Which of 13 crystals of two elements has a shear modulus of 56.64 GPa, within 4.00 GPa? The shear modulus is calculated with PBEsol in VASP 6.6.1 for one candidate at a time. The table below lists the volume per atom of every candidate, taken from earlier calculations.

| candidate | volume per atom (Å³) |
|---|---|
| CaSe (P6_3/mmc) | 31.07 |
| BeF2 (P3_121) | 11.25 |
| HfO2 (rutile) | 12.34 |
| OsSe2 (Pa-3) | 17.49 |
| InBr (Cmcm) | 30.26 |
| YNi3 (Cu3Au type) | 13.65 |
| TiMo2 (I4/mmm) | 15.32 |
| Ag2Sn (antifluorite) | 21.93 |
| Si3Ge5 (P-43m) | 21.61 |
| BP (wurtzite) | 11.55 |
| Cu2Ir (I4/mmm) | 12.43 |
| GaAs (R-3m) | 23.02 |
| AgAu3 (Cu3Au type) | 16.85 |

For crystals of two elements, earlier results indicate that shear moduli mostly fall as volumes per atom rise. Candidates are chosen accordingly.

Candidate 1, TiMo2: shear modulus 93.99 GPa. A candidate with a larger volume per atom should bring the value down. The next one is Si3Ge5, whose volume per atom is 21.61 Å³, and it gives 55.46 GPa. With a target of 56.64 GPa, this crystal meets the criterion, and no further crystals are needed.